## Finding the biaxial strain in the (111) plane that gives Ge7C (P-43m) a chosen in-plane stress

The question here is at which biaxial strain in the (111) plane the in-plane stress of Ge7C (P-43m) reaches 3.1 GPa, to within 0.3 GPa. We answer it with r2SCAN calculations in VASP. Keep in mind that the search is limited to the settings -1.6, -0.8, +0.8 and +1.6 %, because runs can only be carried out at these.

To start, we try -1.6 %, which gives -3.5 GPa. The result so far is too low. Since more stretching needs more tensile stress, the next setting should lie on the side that corrects this, so we ran +0.8 %, which gave 1.5 GPa.

A linear estimate from the last two runs puts the target at roughly +1.57 %. The nearest setting available is +1.6 %, and the run there yields 3.0 GPa. This meets the target within the tolerance, and the search stops here. All together, three runs were made.

For reference, all of these runs are collected in the following table, in the order they were carried out.

| strain (%) | in-plane stress (GPa) |
|---|---|
| -1.6 | -3.5 |
| 0.8 | 1.5 |
| 1.6 | 3.0 |